## Screening films with (001) faces that contain carbon for work function

Among 10 films with (001) faces that contain carbon, one with a work function of 4.214 eV within 0.060 eV is sought. Candidates are calculated one after another using PBEsol in the unnamed code.

The table below lists the mean nearest-neighbour distance of each candidate, taken from earlier calculations.

```
candidate,crystal structure,film,mean nearest-neighbour distance (Å)
La2BC3(001),–,"13 Å, B at the surface",1.759
LaC2(001),–,"13 Å, C at the surface",1.709
Si2C(001),Fd-3m,4.0 Å,1.976
La2SiC3(001),–,"13 Å, Si at the surface",1.877
HfTa2C3(001),I4/mmm,13.5 Å,2.186
Ta2NbSi2Ge2C2(001),–,"13 Å, C at the surface",2.156
Ta2VC3(001),Immm,9.2 Å,2.108
Ti2NbC3(001),–,"13 Å, Nb at the surface",2.084
Ti2CN(001),Pmmn,6.0 Å,2.009
Hf3CN2(001),Immm,19.3 Å,2.227
```

Among films with (001) faces that contain carbon, a larger mean nearest-neighbour distance has in earlier results mostly gone together with a smaller work function, and the selection follows this relation. The first candidate is La2SiC3(001), with a work function of 5.088 eV. A result above the target calls for a crystal with a larger mean nearest-neighbour distance. The next candidate, Ti2NbC3(001) (2.084 Å), gives 3.634 eV. A straight line through the last two results places the target at a mean nearest-neighbour distance of about 2.001 Å. Of the remaining candidates, Ti2CN(001) comes closest (2.009 Å) and gives 4.054 eV. By a linear estimate, the target corresponds to a mean nearest-neighbour distance of about 1.980 Å. Si2C(001), whose mean nearest-neighbour distance of 1.976 Å is nearest among the remaining candidates, yields 4.226 eV. This crystal is therefore the one sought, and the search ends.